This section searches 12 crystals that contain sodium for a minimum direct gap of 10.613 eV, with a tolerance of 0.400 eV. We compute the minimum direct gap of one candidate after another with G0W0@PBE in VASP. A relaxation with PBE precedes these calculations and fixes the crystal structures.

We know the mean atomic mass of all candidates in advance, as the table below shows.

| candidate | structure | mean atomic mass (u) |
|---|---|---|
| NaLiBrCl | R3m | 36 |
| NaF | rock salt | 21 |
| NaNbS2 | P6_3/mmc | 45 |
| Rb2NaYF6 | Fm-3m | 40 |
| NaYF4 | R-3m | 31 |
| NaHF2 | R-3m | 15 |
| NaS | P6_3/mmc | 28 |
| CsNaCl2 | R-3m | 57 |
| RbNaF2 | R-3m | 37 |
| NaLaPI | P4/mmm | 80 |
| Na2SeO | P-6m2 | 35 |
| RbNaH2O2 | Pm | 24 |

The choice of the next candidate follows a trend seen in earlier results for crystals that contain sodium: a higher mean atomic mass mostly comes with a smaller minimum direct gap.

A first calculation, for RbNaH2O2, returns 5.249 eV.

We are below the target and move to NaHF2, whose mean atomic mass of 15 u is lower. This gives 11.343 eV.

A straight line through the last two results puts the target at a mean atomic mass of about 16 u. Among the remaining candidates, NaF comes nearest (21 u), and it gives 10.341 eV.

The result meets the target of 10.613 eV, so this crystal is the one sought.